Here the aim was a volume per atom of 16.409 Å³, within 0.800 Å³, among 11 crystals of space group I-4m2. Each candidate was calculated in turn at the r2SCAN level in the unnamed plane-wave code. Known values of the mean atomic mass for all candidates are given in the following table.

| candidate | mean atomic mass (u) |
|---|---|
| ZrGeO4 | 37.98 |
| Ga3As2P | 65.00 |
| ScGeSe2I | 80.49 |
| ScPbSe2I | 107.40 |
| TlAgTe2 | 141.86 |
| SrVNiAs2 | 69.42 |
| Si12Sn3C | 44.07 |
| ScSnSe2I | 89.70 |
| Si12SnC3 | 30.74 |
| ZrAsN2Cl | 45.92 |
| Hf4CN2 | 107.71 |

Among crystals of space group I-4m2, a higher mean atomic mass has mostly gone with a larger volume per atom in earlier results. The search was guided by this relation.

For ScPbSe2I, the first candidate, the calculated volume per atom is 34.807 Å³. With the value above the target, we turned to Si12SnC3, whose mean atomic mass is lower at 30.74 u, giving 16.820 Å³. This crystal is therefore the one sought, and the search ended after two runs.